The target is a minimum direct gap of 0.41 eV for Cd8Te5S3 (P3m1), with an accepted deviation of 0.01 eV. The required strain along [0001] under uniaxial stress is found from a series of SCAN calculations in GPAW 26.7.0. The crystal structures used here had been relaxed beforehand with PBEsol. Runs are possible at the following settings only: -1, 0, +1 and +2 %.

A first calculation at 0 % yields 0.37 eV. As the value falls short of the target and the direction of change is not yet known, a further run at -1 % is carried out. It yields 0.41 eV. The target is thereby met within the tolerance, so no further runs are made.